Which of 12 crystals that contain indium has a bulk modulus of 74 GPa, within 5 GPa? To answer this, the bulk modulus is calculated for one candidate at a time with PET-OMat-S in UPET.

For each candidate, the volume per atom is already known from previous calculations and is tabulated below.

| candidate | structure | volume per atom (Å³) |
|---|---|---|
| MnAlInNi | P4mm | 14.4 |
| LaAlInAu3 | P2/m | 21.5 |
| InAg3 | Cu3Au type | 19.0 |
| Al5InAs3P3 | Cm | 23.0 |
| Sc4Al3InN8 | C2/m | 10.6 |
| In6SbAsP4 | Pm | 28.5 |
| In5SbAs3P | R3m | 30.3 |
| Ca3LaIn4 | I-4m2 | 29.5 |
| In2WMoAs2 | C2/m | 18.3 |
| Al2In3Sb3As2 | Imm2 | 31.1 |
| Li2InCu | Heusler | 15.6 |
| YScInN3 | P-3m1 | 13.1 |

For crystals that contain indium, previous results indicate that the volume per atom and the bulk modulus tend to move in opposite directions, a larger volume per atom mostly accompanying a lower bulk modulus. The next candidate is chosen with this in mind.

The first candidate is Ca3LaIn4, with a bulk modulus of 37 GPa. Since the result falls short of the target, Al5InAs3P3 is chosen next for its smaller volume per atom of 23.0 Å³. Its value is 71 GPa. This is the crystal sought, as its value is close enough to 74 GPa.